Here the aim was a formation energy of -0.1825 eV/atom, within 0.0200 eV/atom, among 13 crystals of space group F-43m that contain tungsten. Each candidate was calculated in turn at the SevenNet-l3i5 level in SevenNet 0.13.0. For each candidate, the table below lists the volume per atom from earlier calculations.

| candidate | volume per atom (Å³) |
|---|---|
| AlCuWMo | 14.80 |
| ZrHfW4 | 18.64 |
| TaWMo2 | 16.49 |
| HfTaW4 | 18.01 |
| AlNiWMo | 14.38 |
| GaW4Se8 | 20.88 |
| TiAlWMo | 15.68 |
| AlW4S8 | 17.92 |
| TaAlWMo | 15.97 |
| CoNi2W | 12.04 |
| Ti2TaW | 17.01 |
| TaNb2W | 17.74 |
| HfTiW4 | 18.02 |

Guided by earlier results for crystals of space group F-43m that contain tungsten, candidates were chosen on the basis that a larger volume per atom mostly goes with a lower formation energy among them.

The first candidate, GaW4Se8, gives a formation energy of -0.4425 eV/atom.

With the value below the target, we turned to HfTiW4, whose volume per atom is smaller at 18.02 Å³, giving -0.1053 eV/atom.

Following the linear estimate of about 18.67 Å³ for the volume per atom, the next candidate was ZrHfW4 (18.64 Å³), which yields -0.1846 eV/atom.

No other candidates were needed, because this crystal meets the target of -0.1825 eV/atom within the tolerance.